The goal: among 11 crystals of two elements, find a Fermi velocity of 3.47 ×10⁵ m/s. Within 0.10 ×10⁵ m/s is fine. The Fermi velocity comes from r2SCAN+rVV10, run in VASP 6.6.1, candidate by candidate. We didn't relax the structures in this step. They'd been relaxed with rVV10 before. We don't have to calculate the mean atomic mass. It's already known for every candidate:

```
candidate  structure  mean atomic mass (u)
CuO           P4/nmm                  39.8
CuCl2         P4/mmm                  44.8
CrSe2          P-3m1                  70.0
GeSe2      CdI2 type                  76.9
NiCl2         P4/mmm                  43.2
TaSe2      CdI2 type                 113.0
CrTe2      CdI2 type                 102.4
IrTe2      CdI2 type                 149.1
FeS           P4/nmm                  44.0
RhTe2      CdI2 type                 119.4
PtSe2      CdI2 type                 117.7
```

Earlier results on crystals of two elements tell us something. Mean atomic masses and Fermi velocities mostly rise together there. A higher mean atomic mass points to a higher Fermi velocity. That guides the search. First candidate: CrTe2. Result: 6.04 ×10⁵ m/s. Above target. Next is NiCl2, whose mean atomic mass is lower, at 43.2 u. We get 2.87 ×10⁵ m/s. The straight line through the last two results hits the target near 54.4 u in mean atomic mass. Of the crystals left, CuCl2 is nearest, with 44.8 u. It comes out at 4.27 ×10⁵ m/s. The value is too high, so we move to a lower mean atomic mass. We take FeS (44.0 u) and get 3.40 ×10⁵ m/s. That matches 3.47 ×10⁵ m/s. This is the one. It took four runs.